The question is at which pressure the volume per atom of Y2ScInN4 (R3m) reaches 13.211 Å³, within 0.050 Å³. Calculations with MACE-MPA-0 in MACE answer it. The only settings that can be computed are 0, 4, 8 and 16 GPa.

The first run is at 0 GPa. It gives 13.531 Å³. The last value was too high. It is known that pressure lowers the volume per atom. We therefore try 8 GPa. With this setting the result is 12.941 Å³.

A straight line through the two latest runs suggests about 4.3 GPa. The run is made at 4 GPa, the closest available setting. It gives 13.215 Å³. The result lies within the tolerance. The search took three runs in total.